Which biaxial strain in the (11-20) plane puts the in-plane stress of ZnS (P6_3mc) at -3.39 GPa, allowing 0.30 GPa either way? Runs with PBEsol in VASP 6.6.1 provide the answer. The calculations could be run only at -2.4, -1.2, +1.2 and +2.4 %.

A first run at +1.2 % returns 1.66 GPa. So far the value is too high. Physics tells us that more stretching needs more tensile stress. That points the search toward -1.2 %. The run there gives -1.62 GPa. A straight line through the last two runs reaches the target at about -2.5 %. The nearest available setting is -2.4 %, which gives -3.26 GPa. This result is close enough to the target of -3.39 GPa. The search is over after three runs.